**Pressure as a handle on the lattice parameter a of ZnCu2GeTe4 (I-4)**

Which pressure gives ZnCu2GeTe4 (I-4) a lattice parameter a of 5.867 Å, within 0.008 Å? Calculations with PET-OMAD-S in UPET 0.3.1 will tell us. Before guessing, remember that the setting can only be 0, 1.5, 3, 4.5 and 6 GPa, because those are the runs we are able to do.

Our first run is at 4.5 GPa, and it returns 5.852 Å. With the value too low, and given that pressure usually shortens the lattice parameters, the next setting to try is 3 GPa. It gives 5.893 Å. No available setting works. The target of 5.867 Å lies between the results for 3 GPa and 4.5 GPa, two neighbouring settings, yet both miss the tolerance. Of the two, 4.5 GPa is closest with 5.852 Å. Drawing a line between them, we would hit the target near 4.0 GPa.